The question taken up next concerns TiSi3C4 (P-4m2): which biaxial strain in the (001) plane gives it a volume per atom of 11.20 Å³, to within 0.02 Å³? It is settled by calculations with GFN1-xTB in tblite. Calculations are available at -2, -1, 0, +1 and +2 % and at no other settings.

The first run, at 0 %, gives 11.32 Å³. With the current result too high, the next step follows from the fact that stretching a crystal usually gives it more volume. That step is -2 %, and its value is 11.09 Å³. According to a straight line through the two most recent results, the target lies at about -1.0 %. Since the nearest setting available is -1 %, the next run is made there and gives 11.21 Å³. That is close enough to the target of 11.20 Å³, so no further run is needed.